Goal: find the pressure that brings the lattice parameter c of TiTa2NbN4 (R3m) to 29.974 Å within 0.010 Å, using PET-MAD-S 1.6 calculations in UPET. Runs are available only at 0, 2, 4, 6 and 8 GPa.

A first calculation at 0 GPa yields 30.126 Å.
The value so far is too high. Since pressure usually shortens the lattice parameters, I moved to 2 GPa, which gave 30.075 Å.
A linear estimate from the last two points puts the target near 6.0 GPa. I ran the closest setting, 6 GPa, and got 29.976 Å.
That meets the target within tolerance. I ended the search after three runs.